To find the biaxial strain in the (0001) plane that brings the Fermi velocity of HfMoCN (P3m1) to 3.790 ×10⁵ m/s (within 0.009 ×10⁵ m/s), a series of PBE calculations was run in FLEUR. Before these calculations, all structures were relaxed using PBEsol. Runs are available only at -1.5, 0, +1.5 and +3 %.

First, at 0 %: 3.920 ×10⁵ m/s. Too high. With only one point the direction is unclear, so +3 % was tried next, giving 3.792 ×10⁵ m/s. That is within tolerance of the target, so the search stops here.